We seek, among 14 crystals of space group I-4, one with a minimum optical phonon frequency of 281 cm⁻¹ (tolerance 4 cm⁻¹). Candidates are calculated one by one with PET-MAD-S 1.6 in UPET. The candidates are listed below with their mean atomic mass, which is known beforehand.

| candidate | mean atomic mass (u) |
|---|---|
| Si4GeC5 | 24.5 |
| MgAg2GeTe4 | 102.9 |
| CsLiTeO4 | 47.3 |
| MgCu2GeTe4 | 91.8 |
| YInAg2H8 | 35.6 |
| Al4GaP5 | 33.3 |
| SnSiO4 | 35.1 |
| CdGePbS4 | 74.4 |
| ZnAg2SiS4 | 54.7 |
| MgCu4S5 | 43.9 |
| AlInCdTe4 | 109.2 |
| Zr2GeSnO8 | 41.8 |
| LiZnPS4 | 33.1 |
| BeAg2SnS4 | 59.0 |

In earlier results for crystals of space group I-4, the mean atomic mass and minimum optical phonon frequency mostly move in opposite directions, a higher mean atomic mass going with a lower minimum optical phonon frequency. This shapes the choice.

The first candidate is Zr2GeSnO8. Its minimum optical phonon frequency comes out at 35 cm⁻¹. The value is too low. Moving to a lower mean atomic mass, Si4GeC5 (24.5 u) gives 279 cm⁻¹. This crystal therefore meets the requirement, which ends the search.